There are 9 films that contain yttrium to choose from. We want one whose ionisation energy is 3.66 eV, within 0.20 eV, and we calculate one candidate at a time with PBE in Quantum ESPRESSO 7.5. The atomic positions and cell shapes had already been relaxed with PBEsol. The present calculations start from those structures. Earlier calculations give the band gap of each candidate. The table below lists these values.

| candidate | crystal structure | film | band gap (eV) |
|---|---|---|---|
| CaYAsS(110) | P4/mmm | 11.4 Å | 0.321 |
| Y3Al3Se2O7(11-20) | – | 8 Å, Se at the surface | 2.646 |
| Y2SeC(11-20) | R-3m | 7.4 Å | 0.784 |
| Y3Al3S2O7(11-20) | – | 8 Å, S at the surface | 3.153 |
| YSc2N3(010) | Immm | 4.6 Å | 0.510 |
| Y2O3(11-20) | P-3m1 | 7.3 Å | 2.730 |
| YGa3O6(0001) | – | 9 Å, Y at the surface | 1.323 |
| YIn3O6(0001) | – | 10 Å, Y at the surface | 1.910 |
| YAlN2(11-20) | P3m1 | 6.9 Å | 1.614 |

A trend from earlier results guides the choice. Among films that contain yttrium, those whose band gap is larger mostly have an ionisation energy that is higher.

The search opens with Y2SeC(11-20), whose ionisation energy turns out to be 3.31 eV. The result falls short of the target. So we look for a larger band gap and take YGa3O6(0001), with 1.323 eV. Its result is 2.46 eV. For YGa3O6(0001) the value went the wrong way, although the rule of thumb said otherwise. The band gap alone does not decide the outcome, and we continue. We are below the target, so the next crystal should have a larger band gap. YIn3O6(0001) fits, with 1.910 eV, and gives 3.73 eV. This crystal meets the target of 3.66 eV. The search took three runs.